We seek the pressure for which the mean nearest-neighbour distance of MgCu2 (cubic Laves) equals 2.52 Å within 0.01 Å. The calculations are done with SevenNet-0 using SevenNet. Runs were possible only at the settings 0, 5, 10 and 15 GPa.

At 0 GPa, the calculation yields 2.63 Å. The value obtained so far is too high. Since pressure usually brings the atoms closer together, the search moves to 10 GPa. This run gives 2.55 Å. The last two runs suggest, on a straight line, a setting of about 13.7 GPa. The closest available choice is 15 GPa, which gives 2.52 Å. The result is within the tolerance. No further runs are needed.